## Matching a desired formation energy within a set of crystals that contain fluorine

Suppose we need a crystal with a formation energy of -2.296 eV/atom, within 0.030 eV/atom, from a set of 8 crystals that contain fluorine. Calculations with PBEsol+D3 in GPAW 26.7.0 are done for one candidate after another.

The following table gives the mean nearest-neighbour distance of the candidates, as found in earlier calculations.

\begin{tabular}{lrr}
\hline
candidate & structure & mean nearest-neighbour distance (Å) \\
\hline
KClF2 & R-3m & 2.0800 \\
CaHF & P4/nmm & 2.3251 \\
NaClF2 & R-3m & 1.9625 \\
HgHF & P4/nmm & 2.2260 \\
SrHF & P4/nmm & 2.4854 \\
Cs2CdPbF6 & Fm-3m & 2.4417 \\
RbClF2 & R-3m & 2.1083 \\
MgHF & P4/nmm & 2.0875 \\
\hline
\end{tabular}

For crystals that contain fluorine, a larger mean nearest-neighbour distance mostly goes with a lower formation energy, as earlier results show. We use this to choose among the candidates.

A first calculation for MgHF yields a formation energy of -1.796 eV/atom. The result is too high. Following the rule of thumb, we pick HgHF, which has a larger mean nearest-neighbour distance of 2.2260 Å, and obtain -0.442 eV/atom. Against expectation, HgHF moved away from the target, a reminder that the mean nearest-neighbour distance is only a rough guide. Since the result is too high, we move to SrHF, whose mean nearest-neighbour distance of 2.4854 Å is larger. Its result is -2.283 eV/atom. This crystal is the one we were looking for, found after three runs.